This search goes through 10 crystals of two elements to find one with a minimum direct gap of 2.725 eV within 0.100 eV. Candidates are calculated one by one using mBJ in VASP 6.6.1. The crystal structures had been relaxed with r2SCAN+D3(BJ) before these calculations.

Each candidate comes with a known mean atomic mass, listed below.

| candidate | structure | mean atomic mass (u) |
|---|---|---|
| Bi2O3 | Fd-3m | 93.19 |
| CS2 | rutile | 25.38 |
| Se2C | rutile | 56.65 |
| Te2C | rutile | 89.07 |
| SeC | Pnma | 45.49 |
| CO2 | Pnma | 14.67 |
| ZrSe2 | CdI2 type | 83.06 |
| Te2C | Pnma | 89.07 |
| AuCl3 | P2_1/c | 75.83 |
| Se2C | Pnma | 56.65 |

The choice is guided by what earlier results show for crystals of two elements: where the mean atomic mass is higher, the minimum direct gap is mostly smaller.

The first candidate is Te2C (Pnma), and its minimum direct gap comes out as 1.232 eV. To bring the result up, we choose AuCl3, whose mean atomic mass of 75.83 u is lower. Its result is 1.936 eV. The value is below the target, so we go to a lower mean atomic mass. Se2C (rutile), with 56.65 u, gives 2.686 eV. With this result, the crystal we were after has been found.